**Determination of the pressure giving a set lattice parameter a for PtSnSe2S2 (Pm)**

The pressure is sought at which the lattice parameter a of PtSnSe2S2 (Pm) comes to 4.804 Å, within 0.030 Å. The lattice parameter a is calculated with LDA in VASP 6.6.1. Restriction: the setting is limited to 0, 2, 4 and 8 GPa.

First result, at 0 GPa, is 5.223 Å. Result so far: too high. Known relation: pressure usually shortens the lattice parameters. Next setting accordingly: 2 GPa. Value: 4.996 Å. The last two runs, joined by a straight line, put the target near 3.7 GPa. Run at 4 GPa, the closest available: 4.885 Å. Since the last step did not go far enough, the next run is further on, at 8 GPa. Result: 4.728 Å. The available settings do not reach 4.804 Å within the tolerance. The bracketing neighbours are 4 GPa and 8 GPa, and the closer of the two is 8 GPa, with 4.728 Å. Joining the two results by a straight line, the target corresponds to about 6.1 GPa.